Selecting one of the films that contain cadmium by its electron affinity

Target: an electron affinity of 3.90 eV ± 0.05 eV. Candidates: 11 films that contain cadmium. Method: LDA, SIESTA 5.4.2, one candidate per run. Structural relaxation preceded these calculations and was done with r2SCAN. Values of band gap from earlier calculations are given for all candidates in the table below.

```
candidate             crystal structure    film  band gap (eV)
CaCd2C3N6(010)                     C2/m  16.0 Å           2.53
MgZnCd3Te5(11-20)                   R3m   4.5 Å           2.36
CdSb(010)                          Pbca   4.1 Å           0.95
MgZn2Cd3O6(10-10)                  P31m   5.1 Å           1.39
Cd5HgS6(010)                         Cm  18.9 Å           1.09
MgZn2Cd2Te5(11-20)                  R3m   4.5 Å           2.46
BaCd2As2(10-11)                   P-3m1   6.9 Å           0.69
MgCd4Te4S(010)                       Cm   6.9 Å           1.75
Zn2CdHg3Se3S3(10-10)               P31m  12.4 Å           1.13
Cd2Pb3Se5(010)                     C2/m   6.0 Å           1.15
ZnCdTe2(11-20)                     P3m1   6.6 Å           2.03
```

Earlier work on films that contain cadmium shows that a larger band gap is mostly found together with a smaller electron affinity, and this is used to direct the search.

The calculation of Zn2CdHg3Se3S3(10-10), as first candidate, yields 4.58 eV. Too high. Moving to a larger band gap, the search takes ZnCdTe2(11-20), whose band gap is 2.03 eV, and obtains 3.64 eV. On a linear estimate the target corresponds to a band gap of about 1.78 eV. Among those left, MgCd4Te4S(010) lies closest with 1.75 eV. Its result is 3.91 eV. The result matches the target of 3.90 eV, so this crystal is the one looked for, found after three runs.